## The density of crystals of space group P4/mmm and the search for a wanted value

The target is a density of 3.6 g/cm³, with a tolerance of 0.4 g/cm³, and the candidates are 15 crystals of space group P4/mmm. Their density is calculated one by one with r2SCAN in GPAW 26.7.0. The table below lists the candidates together with their mean atomic mass, which is already known.

| candidate | mean atomic mass (u) |
|---|---|
| Ce3ZrO8 | 53 |
| ZnAuH2 | 66 |
| Al2AsP | 40 |
| Mg5CdO6 | 27 |
| CsPbI2Cl | 126 |
| Li3La | 40 |
| CdSnTeS | 98 |
| ZrTaGe2 | 104 |
| AlAgRe2 | 127 |
| HfTaRu4Si4 | 88 |
| Mn2CoPt | 91 |
| Al5Ni | 32 |
| TiTa | 114 |
| AgAu | 152 |
| HgPbSeS | 130 |

For crystals of space group P4/mmm, it is known from earlier results that the mean atomic mass and the density mostly rise together: those with a higher mean atomic mass tend to have a higher density. This served as a guide in choosing.

Starting with ZrTaGe2, the calculated density is 9.1 g/cm³. With the result too high, Al2AsP is chosen next for its lower mean atomic mass of 40 u. It gives 3.9 g/cm³. This crystal therefore meets the target of 3.6 g/cm³, and no further candidates need to be examined.